## The strain normal to the plane of SrMg2Sb2 (P-3m1) as a function of biaxial strain in the (0001) plane

At which biaxial strain in the (0001) plane does the strain normal to the plane of SrMg2Sb2 (P-3m1) come to -1.2 %, to within 0.1 %? This question is addressed through r2SCAN calculations carried out in VASP. Calculations can be carried out only at the following settings: -2, -1, +1 and +2 %.

The initial run was made at -1 % and produced 0.6 %. Because a crystal that is stretched in a plane usually gets thinner across it, a value that is too high indicates which side of the range to pursue. The run at +2 % was chosen on that basis and yields -1.2 %. The result is within the tolerance, so no further runs are required.